The aim is a mean nearest-neighbour distance of 2.322 Å for CsAgO (I4/mmm), within 0.004 Å. The pressure required is searched for with PBE+D3(BJ) in SIESTA. No settings other than 0, 2, 4 and 6 GPa were considered in the runs.

The first calculation, at 0 GPa, results in 2.376 Å. It is known that pressure usually brings the atoms closer together. As the current value is too high, 4 GPa is run next and gives 2.321 Å. The target is thus met within the tolerance after two runs.